At which biaxial strain in the (111) plane does the strain normal to the plane of OsSi (P2_13) reach 0.496 % within 0.100 %? Determined by calculations with r2SCAN in VASP 6.6.1. Runs are possible only at -2, -1, +1 and +2 %.

First run at +2 % gives -0.945 %. The value so far is too low. Since a crystal that is stretched in a plane usually gets thinner across it, the next setting is -1 %, which gives 0.540 %. The search is complete after two runs, as this result lies within tolerance. The setting for exactly 0.496 %, interpolated between runs, is about -0.91 %.